Which biaxial strain in the (001) plane brings the maximum zone-centre phonon frequency without LO shift of C (diamond) to 1307.1 cm⁻¹, within 1.0 cm⁻¹, can be answered with PBE calculations in Quantum ESPRESSO 7.5, and that is what was done here. The choice is restricted to -0.5, 0, +0.5 and +1 %, since those are the only settings at which runs can be made.

At +1 %, the first result is 1277.9 cm⁻¹. The first run used the setting at the very end of the range, and its result was too low, so the search continued with the settings on the only side left, beginning with +0.5 %. It gave 1286.2 cm⁻¹. From a straight line through the last two runs, the target should be met at around -0.76 %. The closest setting is -0.5 %, and it gives 1306.9 cm⁻¹. The result is within the tolerance, which ends the search after three runs.